**Screening zirconium-doped crystals by change in volume per atom**

This search goes through 13 zirconium-doped crystals looking for a change in volume per atom of 0.762 % within 0.100 %. The change in volume per atom of each candidate comes from a separate PBEsol calculation in VASP.

For reference, the candidates and their distances to the site's neighbours from earlier calculations are:

| candidate | crystal structure | defect | mean distance to neighbours (Å) |
|---|---|---|---|
| NbRh | P4/mmm | Zr-doped, cell of 32 atoms | 2.84 |
| NbC | rock salt | Zr-doped, cell of 32 atoms | 2.26 |
| HfTiCN | R3m | Zr-doped, cell of 28 atoms | 2.26 |
| TaCo3 | Cu3Au type | Zr-doped, cell of 32 atoms | 2.58 |
| Sr2TiO4 | I4/mmm | Zr-doped, cell of 35 atoms | 2.06 |
| LuCu5 | I-4m2 | Zr-doped, −2% biaxial strain in the (001) plane, cell of 24 atoms | 2.84 |
| Ti5NbN6 | P-3m1 | Zr-doped, cell of 48 atoms | 2.21 |
| HfZn2 | cubic Laves | Zr-doped, cell of 24 atoms | 3.04 |
| TbYFe4 | F-43m | Zr-doped, cell of 24 atoms | 2.93 |
| LiNbO3 | R-3 | Zr-doped, cell of 40 atoms | 2.09 |
| TaNbCr4 | F-43m | Zr-doped, cell of 24 atoms | 2.90 |
| Y2Sc3N5 | C2/m | Zr-doped, cell of 30 atoms | 2.26 |
| GaN | wurtzite | Zr-doped, cell of 36 atoms | 2.06 |

Earlier results for zirconium-doped crystals show that those with a larger distance to the site's neighbours mostly have a smaller change in volume per atom. This guides which candidate to try next.

To begin, we calculate Zr-doped GaN and obtain 3.000 %. Above target. Going to a larger distance to the site's neighbours, we calculate Zr-doped NbRh (2.84 Å) and get 0.736 %. Since the value is within the tolerance, this is the crystal the search was meant to find.